The biaxial strain in the (0001) plane is sought at which LuRu3B2 (P6/mmm) has a strain normal to the plane of 2.272 %, with a tolerance of 0.200 %. Calculations with PBEsol in GPAW 26.7.0 decide the question. Runs can be performed at -3, -1.5, +1.5 and +3 %, and at no other setting.

The first run, at +3 %, gives -1.933 %. The current result is too low, and a crystal that is stretched in a plane usually gets thinner across it. The search therefore moves to -1.5 %. Result: 1.084 %. Assuming a straight line through the last two results, the target lies near -3.3 %. The run is made at the closest available setting, -3 %, and gives 2.258 %. The result lies within the tolerance, so the search ends here.